Pressure as a means to set the mean nearest-neighbour distance of HgSe (rock salt)

At which pressure does the mean nearest-neighbour distance of HgSe (rock salt) reach 2.804 Å, within 0.003 Å? We answer this with r2SCAN calculations in GPAW 26.7.0. The accessible settings are restricted to 0, 1.5, 3, 4.5 and 6 GPa.

A first calculation at 0 GPa yields 2.875 Å.

The current value is too high, and pressure usually brings the atoms closer together. The search therefore moves to 3 GPa, with 2.837 Å.

The linear estimate is about 5.6 GPa. Its nearest available setting, 6 GPa, returns 2.805 Å.

The target is reached at 6 GPa, with 2.805 Å.